## Which of the crystals of space group P3m1 reaches the wanted volume per atom?

Among 10 crystals of space group P3m1, we look for a volume per atom of 14.5 Å³, within 0.7 Å³. One candidate at a time, LDA calculations in CP2K give the volume per atom.

The following table gives the mean atomic mass, known in advance, for each candidate.

| candidate | mean atomic mass (u) |
|---|---|
| MgGeAs2 | 61.7 |
| HgCdTe2 | 142.1 |
| Zn6Te5Se | 92.4 |
| In8Te3Se3S2 | 100.1 |
| Si3CO8 | 18.7 |
| AlBP2 | 24.9 |
| SiGe2C | 46.3 |
| Al6AsP5 | 32.6 |
| ScSbTe3 | 109.9 |
| Zn4TeSe3 | 78.3 |

Among crystals of space group P3m1, a higher mean atomic mass mostly goes with a larger volume per atom, according to earlier results. This guides which candidate we try.

For In8Te3Se3S2, the first candidate, we get 29.8 Å³.

We need a lower result, so we take Si3CO8, with a lower mean atomic mass of 18.7 u. The calculation gives 14.9 Å³.

So this crystal is the one we look for, found after two runs.